## Control of the mean nearest-neighbour distance of GaInSbP (Pmm2) by the biaxial strain in the (001) plane

Calculations with PET-OMAD-S in UPET are used to find the biaxial strain in the (001) plane that brings the mean nearest-neighbour distance of GaInSbP (Pmm2) to 2.5213 Å, within 0.0020 Å. Calculations are available only at the following settings: -2, -1, 0, +1 and +2 %.

The first run, at 0 %, gives 2.5133 Å. The result is too low, and because stretching a crystal usually moves its atoms apart, the next setting is +2 %. It yields 2.5318 Å. By a linear estimate, the target lies at about +0.9 %. The next run uses the nearest available setting, +1 %, and gives 2.5225 Å. The result meets the target of 2.5213 Å within the tolerance, so no further run is needed. The search took three runs.

The table lists each of these runs in sequence.

```
strain (%),mean nearest-neighbour distance (Å)
0,2.5133
2,2.5318
1,2.5225
```